### Matching a wanted volume per atom within crystals that contain lithium

Which of 10 crystals that contain lithium has a volume per atom of 17.32 Å³, within 0.50 Å³? We calculate the volume per atom one candidate at a time with MACE-MPA-0 in MACE 0.3.16.

The known mean atomic mass of all candidates is listed in the following table.

```
candidate       structure  mean atomic mass (u)
LiMg2P2            I4/mmm                    23
LiTbSn       half-Heusler                    95
LiSbS2               P3m1                    48
LiMg2In2Pd3         P-4m2                    76
NaLiAl2O4          C222_1                    18
NaLi7O4             P-43m                    11
Li4SeS             P4/mmm                    23
CaLiAlF6            P-31c                    21
LiZn                 Cmmm                    36
RbLiTa2O6            Amm2                    55
```

Candidates are chosen using a trend seen in earlier results for crystals that contain lithium. Those with a higher mean atomic mass mostly show a larger volume per atom. We begin with CaLiAlF6, which gives 12.16 Å³. Since the value is below the target, we turn to RbLiTa2O6, with a higher mean atomic mass of 55 u. It returns 13.18 Å³. To raise the value, the next candidate has a higher mean atomic mass. This is LiMg2In2Pd3 at 76 u, giving 17.18 Å³. The result is close enough to 17.32 Å³, and this crystal completes the search.